For Al2SbP (R3m), the mean nearest-neighbour distance should reach 2.3893 Å, give or take 0.0040 Å. The setting varied is the pressure, and each run uses PET-OMat-S in UPET 0.3.1. Runs are available only at the following settings: 0, 2, 4, 6 and 8 GPa.

Starting at 6 GPa, the calculation gives 2.4052 Å. At this point the value is too high. We know that pressure usually brings the atoms closer together. Following that, the next choice is 8 GPa, and the result is 2.3883 Å.

That falls within the tolerance, which completes the search in two runs. To hit 2.3893 Å exactly, interpolation between the runs gives a setting of about 7.88 GPa.